### Selecting among crystals that contain carbon a crystal with a chosen electronic permittivity

In this example we ask which of 13 crystals that contain carbon has an electronic permittivity of 5.7, within 0.3. The electronic permittivity is calculated for one candidate at a time, using PBEsol in the unnamed code.

Earlier calculations have already given the band gap of every candidate. These values are collected in the following table.

| candidate | band gap (eV) |
|---|---|
| Si2SnC3 (Cmc2_1) | 2.385 |
| SiC (zinc blende) | 1.243 |
| SiSn5C6 (P31m) | 1.487 |
| ZnCdC2N4 (P-3m1) | 2.146 |
| Na5LiC6 (Imm2) | 3.312 |
| ZnCdC2N4 (R-3m) | 2.147 |
| MgZn3C4N8 (R-3m) | 1.921 |
| Mg2C3 (Pnnm) | 1.576 |
| Si3GePb2C6 (P31m) | 1.177 |
| Na2CO3 (C2/m) | 3.949 |
| MgBeC4 (Cmmm) | 1.862 |
| Ga2C3N6 (R-3c) | 1.835 |
| BC2N (P222_1) | 2.001 |

Among crystals that contain carbon, a larger band gap has mostly gone together with a lower electronic permittivity in earlier results. This helps us decide which candidate to try next. For the first run we choose MgBeC4, and obtain 5.3. This is too low, so we next choose a crystal with a smaller band gap: Ga2C3N6, whose band gap is 1.835 eV. It gives 4.6. Here the rule of thumb fails: the result for Ga2C3N6 is further from the target. The band gap is a useful guide, but not a complete one. Since the value is too low, the next candidate should have a smaller band gap. We take SiSn5C6 (1.487 eV) and find 9.3. We are above the target, so we look for a larger band gap. The choice falls on Mg2C3, with 1.576 eV, which gives 5.6. This crystal meets the target within the tolerance, which concludes the search.